### Finding the biaxial strain in the (001) plane at which MgAuSb (half-Heusler) reaches a given in-plane stress

The task is to determine at which biaxial strain in the (001) plane the in-plane stress of MgAuSb (half-Heusler) comes to 1.8 GPa within 0.2 GPa. Each run is an HSEsol calculation in VASP. Runs are available only at -2, -1, +1 and +2 %, and no intermediate settings may be used.

We begin at −1 % and obtain −0.9 GPa. So far the value is too low. Since more stretching needs more tensile stress, the next setting should lie on the side that corrects this, and we therefore try +1 %, which gives 0.9 GPa.

From a linear estimate through the last two runs, the target should lie near +2.0 %. The closest setting on offer is +2 %, which gives 1.8 GPa. The result is within the tolerance of the target, so we stop here, having made three runs.